The pressure at which Sr2TaBiO6 (Amm2) reaches a given lattice parameter a

We seek the pressure at which Sr2TaBiO6 (Amm2) has a lattice parameter a of 8.146 Å, to within 0.004 Å, and determine it with PBEsol calculations in VASP. Calculations are available only at the following settings: 0, 1.5, 3 and 4.5 GPa.

We begin at 0 GPa and obtain 8.173 Å. It helps here to recall that pressure usually shortens the lattice parameters. The value obtained so far is too high, so the next run uses 3 GPa, on the side this indicates, and yields 8.116 Å. By a linear estimate from the two latest runs the target lies at about 1.4 GPa, so the next run is made at 1.5 GPa, the nearest setting available. It gives 8.146 Å. That is within the tolerance, and the search stops here.

The following table summarizes the runs just described, listed in the order in which they were made.

| pressure (GPa) | a (Å) |
|---|---|
| 0 | 8.173 |
| 3 | 8.116 |
| 1.5 | 8.146 |